For Pb4Se3S (I4/mmm), the strain along [001] under uniaxial stress that brings the mean nearest-neighbour distance to 3.0102 Å within 0.0005 Å was sought through calculations with PET-OMAD-S in UPET 0.3.1. The settings available for the runs are limited to 0, +0.75, +1.5 and +2.25 %.

At 0 %, the first calculation yielded 2.9995 Å. Because stretching a crystal usually moves its atoms apart, a value that is too low indicates on which side the next setting should lie. Accordingly, +1.5 % was tried, with a result of 3.0081 Å. Since the last step approached the target without reaching it, the setting was moved further, to +2.25 %, yielding 3.0099 Å. As this falls within the tolerance, no further settings were examined.